Finding the biaxial strain in the (001) plane that gives AlPTe2S2 (C2) a specified volume per atom

For AlPTe2S2 (C2), the biaxial strain in the (001) plane is sought at which the volume per atom equals 28.596 Å³ within a tolerance of 0.050 Å³. The calculations are done with PBE+D3(BJ) in GPAW. A run may be performed at each of the settings -1.5, 0, +1.5 and +3 %, but at no other setting.

At +3 %, the first calculation yields 28.792 Å³. The result so far is too high, and since stretching a crystal usually gives it more volume, the setting 0 % is the appropriate next step. It gives 28.264 Å³. A straight line through the last two runs reaches the target at about +1.9 %. The nearest available setting is +1.5 %, which gives 28.580 Å³. This result is acceptable within the tolerance, which ends the search.

For reference, all runs are collected in the following table in the sequence in which they were made.

\begin{tabular}{lr}
\hline
strain (\%) & volume per atom (Å³) \\
\hline
3 & 28.792 \\
0 & 28.264 \\
1.5 & 28.580 \\
\hline
\end{tabular}